**A wanted effective electron mass sought among crystals of three elements**

The search concerns 13 crystals of three elements, of which one with an effective electron mass of 0.49 mₑ (within 0.02 mₑ) is wanted. Each effective electron mass is calculated separately with PBEsol in Quantum ESPRESSO 7.5. Prior to these calculations, the structures had been relaxed with PBE.

Values of the band gap, obtained in earlier calculations, are given for each candidate in the following table.

| candidate | band gap (eV) |
|---|---|
| GaInO3 (R3c) | 1.39 |
| Y2Si2O7 (C2/m) | 4.75 |
| ZrHfO4 (P-4m2) | 4.22 |
| RuOsAs4 (P2/m) | 0.42 |
| SrHfO3 (cubic perovskite) | 3.75 |
| AlInS3 (P6_3/mmc) | 0.85 |
| Li2PtH4 (I4/mmm) | 1.80 |
| Si3Ge3N8 (P-6) | 2.96 |
| Rb2PtC2 (P-3m1) | 1.05 |
| Hf3Si3N8 (P-6) | 2.19 |
| Zr3Si3N8 (P-6) | 2.03 |
| Pb2SeS (Fd-3m) | 0.35 |
| AlBN2 (Cm) | 2.09 |

Earlier results for crystals of three elements indicate that a larger band gap mostly comes with a larger effective electron mass, and the candidates are chosen with this in mind.

As the first candidate, Zr3Si3N8 is calculated, and its effective electron mass comes out as 0.46 mₑ. Too low a value is obtained, so the search moves to a larger band gap. For Hf3Si3N8, with 2.19 eV, the result is 0.42 mₑ. The result for Hf3Si3N8 moved away from the target, against the rule of thumb, so the band gap is not all that counts. The search is continued. As the value is too low, Si3Ge3N8 is calculated next, its band gap being larger at 2.96 eV. The result is 0.36 mₑ. Contrary to the rule of thumb, Si3Ge3N8 gives a value further from the target, which shows that the band gap is not the only factor. The search goes on. As the value is too low, SrHfO3 is calculated next, its band gap being larger at 3.75 eV. The result is 0.48 mₑ. This crystal matches the target of 0.49 mₑ, and the search is stopped.